### The thickness of a film with (11-20) faces at which In4AsP3 (P3m1) attains a prescribed ionisation energy

The thickness of a film with (11-20) faces is varied until the ionisation energy of In4AsP3 (P3m1) lies within 0.020 eV of 5.852 eV. The ionisation energy is obtained with HISS in the unnamed plane-wave code. The structures were not relaxed with the method used here but with HSE06. Only the settings 4.2, 6.3, 8.4 and 10.5 Å are available for calculation.

The first run, at 6.3 Å, gives 6.045 eV. The result is above the target. A second run at 10.5 Å is needed to find the direction. It gives 5.848 eV. The target is met within the tolerance. The search ends with this run.